## Search for a target formation energy among crystals that contain tungsten

The search looks among 11 crystals that contain tungsten for one with a formation energy of −2.2057 eV/atom, within 0.1000 eV/atom. Candidates are calculated one by one with PBEsol in VASP 6.6.1.

Earlier calculations provide the volume per atom of all candidates. They are listed here.

```
candidate        volume per atom (Å³)
W3MoO12 (P4)                   13.522
TiWO4 (P-42_1m)                10.826
BaCaW2O8 (I-4)                 14.819
W3Mo2 (R-3m)                   15.584
MnAl2W (P4/mmm)                14.019
WSb2Se6 (Aea2)                 26.344
VWO4 (Pnc2)                    10.361
TaAlW5Mo (R3m)                 15.743
MgWO4 (P2/c)                   10.952
HfWCN (R3m)                    10.893
TaCo6W (P4/mmm)                11.352
```

Earlier results for crystals that contain tungsten show that those with a larger volume per atom mostly have a higher formation energy. This trend guided the choice of candidates. The search starts with TaCo6W, which gives −0.1959 eV/atom. The result exceeds the target. VWO4, whose volume per atom is smaller at 10.361 Å³, follows and gives −2.2077 eV/atom. The crystal matches the target of −2.2057 eV/atom. The search ends after two runs.